# Finding a suitable density of states near the Fermi level among crystals of space group F-43m

The aim is to find, among 9 crystals of space group F-43m, a crystal with a density of states near the Fermi level of 0.927 states/eV per atom, allowing 0.030 states/eV per atom. Calculations with rSCAN in VASP 6.6.1 are done for one candidate after another.

The table below lists the mean atomic mass of each candidate, which is already known.

| candidate | mean atomic mass (u) |
|---|---|
| TiNiWMo | 96.59 |
| Li2GaPt | 69.67 |
| Li2GaPd | 47.51 |
| Li2GaIr | 68.96 |
| Mg2AlTl | 69.99 |
| Mg2InTl | 91.95 |
| Mg2GaTl | 80.68 |
| Li2GaRh | 46.63 |
| Li2GaAu | 70.14 |

Among crystals of space group F-43m, a higher mean atomic mass has mostly gone together with a higher density of states near the Fermi level in earlier results, and the search makes use of this.

Starting with TiNiWMo, we obtain a density of states near the Fermi level of 1.213 states/eV per atom. Since the value is too high, we move to a crystal with a lower mean atomic mass, namely Mg2GaTl at 80.68 u. Its result is 0.379 states/eV per atom. A linear estimate from the last two results suggests a mean atomic mass near 91.13 u. The closest remaining candidate is Mg2InTl, with 91.95 u, which yields 0.382 states/eV per atom. After three runs, the search closes without finding the crystal it was looking for. Judging from the results and the guiding rule, that crystal should have a mean atomic mass somewhere between 91.95 u and 96.59 u, yet no remaining candidate lies in this interval. The nearest value obtained was 1.213 states/eV per atom, for TiNiWMo.